We search among 9 films with (001) faces for one with an electron affinity of 5.16 eV within 0.20 eV, computing one candidate after the other with PBEsol in GPAW 26.7.0. A relaxation with r2SCAN provides the crystal structures used here. Earlier calculations give the band gap of each candidate, as the following table lists.

```
candidate    crystal structure    film  band gap (eV)
AlN(001)             rock salt  18.2 Å           3.71
HfO2(001)                 Pbca   5.0 Å           3.18
NaI(001)             rock salt  12.8 Å           3.68
InCl(001)                 Cmcm  13.4 Å           1.71
SiO2(001)             P4_12_12   5.3 Å           3.73
CaSO4(001)                Cmcm  10.5 Å           5.52
ZnWO4(001)                P2/c  12.3 Å           2.56
AgReO4(001)             I4_1/a   8.5 Å           1.81
NaBiF6(001)              Fm-3m   4.3 Å           3.17
```

Among films with (001) faces, a larger band gap mostly goes with a smaller electron affinity, according to earlier results. This guides our choice of candidates.

A first calculation for HfO2(001) yields 4.26 eV.

We need a smaller band gap and take ZnWO4(001), with 2.56 eV. It returns 5.15 eV.

That matches the target 5.16 eV within the tolerance, and the search stops at this crystal after two runs.